Which of these 14 crystals that contain gallium reaches a minimum direct gap of 3.792 eV, to within 0.100 eV? Candidates were calculated one by one, r2SCAN+D3(BJ) in the unnamed plane-wave code. The table lists the candidates and their mean atomic mass, which is known in advance.

```
candidate,structure,mean atomic mass (u)
Al2GaInN4,I-4,36.8
GaCuW2O8,P2,52.4
Al2Ga2SnO8,C2/m,33.9
Ga4Se3S,Cm,68.5
AlGa3InSb5,R3m,96.0
AlGa2P3,Imm2,43.2
GaInTe2,P6_3mc,109.9
Ga2TeSe,P6_3mc,86.5
MgGaInO4,R3m,39.0
LaGaO3,R-3c,51.3
Ga6AsN5,P31m,46.9
AlGa7P8,P-4m2,47.7
AlGa4InP6,R3,50.5
GaInTeSe,P-6m2,97.8
```

For crystals that contain gallium, previous results show a trend: higher mean atomic mass, mostly smaller minimum direct gap. The choice of candidates follows it. The calculated minimum direct gap of AlGa2P3, the first candidate, is 2.283 eV. Since the value is too low, a lower mean atomic mass is needed. Al2Ga2SnO8, with 33.9 u, gives 3.821 eV. That is close enough to 3.792 eV to be within the tolerance, so this crystal is the one sought.